Finding a crystal among crystals of three elements that has the wanted maximum zone-centre phonon frequency without LO shift

To find a maximum zone-centre phonon frequency without LO shift of 634.46 cm⁻¹ within 20.00 cm⁻¹ among 14 crystals of three elements, we calculated the candidates one at a time with MACE-MPA-0 in MACE. Here is the mean atomic mass of every candidate, known beforehand:

\begin{tabular}{lr}
\hline
candidate & mean atomic mass (u) \\
\hline
Mg2In2O5 (P6\_3/mmc) & 40 \\
Cd6SeS5 (P-3m1) & 76 \\
YAuO2 (R-3m) & 79 \\
Mg6CdS7 (R-3m) & 34 \\
Fe2Co3Ni (P3m1) & 58 \\
LaBiO3 (P-3m1) & 79 \\
SrPbO3 (P3m1) & 69 \\
V3Cu3Sn2 (P-6m2) & 73 \\
Ti3Si3N8 (P-6) & 24 \\
Mg4As2O9 (P-3) & 26 \\
Ni2AgGe (Heusler) & 74 \\
AgBO2 (I-42d) & 38 \\
NiCu2Sn (Cmcm) & 76 \\
NiPbC (half-Heusler) & 93 \\
\hline
\end{tabular}

Earlier results for crystals of three elements show that those with a higher mean atomic mass mostly have a lower maximum zone-centre phonon frequency without LO shift. This helps decide which candidate to try next. Starting with AgBO2, we get 938.45 cm⁻¹. Too high. We move to a higher mean atomic mass and try V3Cu3Sn2 (73 u), which gives 219.63 cm⁻¹. A straight line through the last two results puts the target at a mean atomic mass of about 53 u. Of the crystals left, Fe2Co3Ni comes nearest (58 u) and gives 238.73 cm⁻¹. Too low. We move to a lower mean atomic mass and try Mg2In2O5 (40 u), which gives 645.12 cm⁻¹. So this is the crystal we were looking for.